### WSnO5 (I4mm): setting the density by pressure

The aim is to find the pressure at which the density of WSnO5 (I4mm) reaches 4.90 g/cm³, to within 0.01 g/cm³. Calculations with PBE in Quantum ESPRESSO are used for this. The available settings are limited to 0, 1.5, 3 and 6 GPa.

The search starts at 0 GPa, which gives 4.77 g/cm³.

Current value: too low. As pressure raises the density, the search turns to 1.5 GPa, which returns 4.83 g/cm³.

A linear estimate from the last two runs puts the target near 3.2 GPa. The closest setting available, 3 GPa, gives 4.90 g/cm³.

This is within the tolerance, so the search ends.